## Finding the strain along [1-100] under uniaxial stress that gives CoAg (WC type) a target density

Using PBEsol in VASP, we looked for the strain along [1-100] under uniaxial stress at which the density of CoAg (WC type) equals 10.11 g/cm³ to within 0.01 g/cm³. Because runs can only be done at -3.6, -2.4, -1.2 and 0 %, the question has to be settled at one of these settings.

A first run at -1.2 % comes out at 10.08 g/cm³.

Our current value is too low. Physics points the way here: stretching a crystal usually lowers its density. Following that, we moved to -2.4 % and obtained 10.11 g/cm³. This meets the tolerance, and the search is finished.